The aim was to find the biaxial strain in the (001) plane at which the volume per atom of Ga3InSb2As2 (Pm) reached 26.33 Å³, within 0.07 Å³. Each run was a PBEsol calculation in VASP 6.6.1. No runs were possible at settings other than -3, -2, -1 and 0 %.

The first calculation was done at 0 % and gave 26.92 Å³. The value so far was too high. Since stretching a crystal usually gives it more volume, the next run used -1 %, which gave 26.55 Å³. A linear estimate from the last two runs put the target at about -1.6 %, so the next run was at -2 %, the closest setting available. It gave 26.19 Å³. Between the adjacent settings -2 % and -1 %, the result passed through 26.33 Å³ without either value landing within the tolerance. The recorded best was -2 %, with 26.19 Å³. On a straight line between the two results, the target would be reached at about -1.6 %.

All runs described above are listed below in the order in which they were carried out.

| strain (%) | volume per atom (Å³) |
|---|---|
| 0 | 26.92 |
| -1 | 26.55 |
| -2 | 26.19 |